Exercise: at which strain along [111] under uniaxial stress does the volume per atom of Rb3Bi (Fm-3m) reach 46.02 Å³, within 0.04 Å³? We answer this with calculations using r2SCAN in GPAW. Only the following settings can be computed: -0.75, 0, +0.75 and +1.5 %.

First, a run at -0.75 %. This gives 45.23 Å³. The value so far is too low. We know that stretching a crystal usually gives it more volume. So the next setting is 0 %, on the side this points to. It gives 45.49 Å³. By a linear estimate, the target is reached at about +1.53 %. We take +1.5 %, the nearest setting. The run gives 46.01 Å³. This meets the target of 46.02 Å³ within the tolerance. The search took three runs.

For reference, the runs are listed below in the order in which they were made.

| strain (%) | volume per atom (Å³) |
|---|---|
| -0.75 | 45.23 |
| 0 | 45.49 |
| 1.5 | 46.01 |